**Locating the pressure at which CdCu2SnO4 (I4mm) attains a given mean nearest-neighbour distance**

For CdCu2SnO4 (I4mm), the question is which pressure brings the mean nearest-neighbour distance to 2.044 Å, within 0.001 Å. This is answered by calculations with rev-vdW-DF2 in VASP. Runs are limited to 0, 5, 10 and 15 GPa, and no intermediate settings are available.

At 0 GPa, the starting point, the result is 2.063 Å. Physically, pressure usually brings the atoms closer together. As the value so far is too high, the next run was made with 5 GPa, which yields 2.053 Å. A linear estimate from the last two results places the target near 9.5 GPa. We therefore run at 10 GPa, the closest available setting, and obtain 2.044 Å. This agrees with the target of 2.044 Å within the tolerance, and the search ends after three runs.

The following table collects all of these runs in the sequence in which they were performed.

```
pressure (GPa)  mean nearest-neighbour distance (Å)
0                                             2.063
5                                             2.053
10                                            2.044
```